The aim is to find, among 11 crystals of space group P3m1 that contain nitrogen, one with a lattice parameter a of 2.5623 Å, give or take 0.0400 Å. Candidates are calculated one by one with PBE+D3(BJ) in the unnamed plane-wave code.

Each candidate's mean atomic mass is already available. Here they are.

\begin{tabular}{lr}
\hline
candidate & mean atomic mass (u) \\
\hline
HfPbN2 & 103.4 \\
Al4AsN3 & 28.1 \\
Y2Bi2NCl & 107.5 \\
B4PN3 & 14.5 \\
ScB5N6 & 15.3 \\
Ga2PN & 46.1 \\
TiPbN2 & 70.8 \\
ZrHfTiN3 & 59.9 \\
Ga2In2AsN3 & 60.8 \\
ZrPbN2 & 81.6 \\
Al2AsN & 35.7 \\
\hline
\end{tabular}

Among crystals of space group P3m1 that contain nitrogen, a higher mean atomic mass has mostly gone with a larger lattice parameter a in earlier results. That is used here to pick candidates. We start with Al4AsN3. Its lattice parameter a comes out at 3.1293 Å. The result is above the target. Moving to a lower mean atomic mass, we try B4PN3 (14.5 u), which gives 2.5456 Å. This crystal fits the target, and the search ends here.